Density of H5C9SClO (P-1) as a function of pressure

Problem: at which pressure does the density of H5C9SClO (P-1) reach 1.857 g/cm³, within 0.008 g/cm³? Calculations with rVV10 in the unnamed plane-wave code answer this. The calculations are restricted to the settings 0, 0.5, 1 and 2 GPa.

At 2 GPa, the first run yields 1.924 g/cm³. The value so far is too high. Since pressure raises the density, the next run uses 1 GPa. It gives 1.852 g/cm³. The result lies within the tolerance, and the search stops here, after two runs.